**Searching crystals of three elements for a chosen minimum direct gap**

We looked among 11 crystals of three elements for one whose minimum direct gap came to 2.35 eV, within 0.10 eV, calculating one candidate after another with LDA in CP2K. The structures used here had first been relaxed with PBEsol.

The known mean atomic mass of the candidates is shown in the following table.

```
candidate,mean atomic mass (u)
Ge2SiN4 (P2_1/m),32.77
Ga2AsP (F-43m),61.34
ScInN2 (P-3m1),46.95
GaInN2 (P3m1),53.14
Sc2GaN3 (P3m1),33.61
Cs4P2S5 (Cm),68.54
Zn5Te3S2 (R3m),77.38
AlGaO3 (Cm),28.94
Sc3In2N5 (I4/mmm),43.45
ScInO3 (R3c),41.55
AlGa3P4 (Pmm2),45.01
```

Earlier results for crystals of three elements showed that those with a higher mean atomic mass mostly had a smaller minimum direct gap, and this guided the choice. The search began with Zn5Te3S2, which gave 0.20 eV. With the result too low, the next pick was AlGa3P4, whose mean atomic mass was lower at 45.01 u. It gave 1.52 eV. That was too low, so the next candidate had a lower mean atomic mass: Sc2GaN3, with 33.61 u. It gave 2.39 eV. The match was close enough to 2.35 eV, and the search among the crystals ended with this one.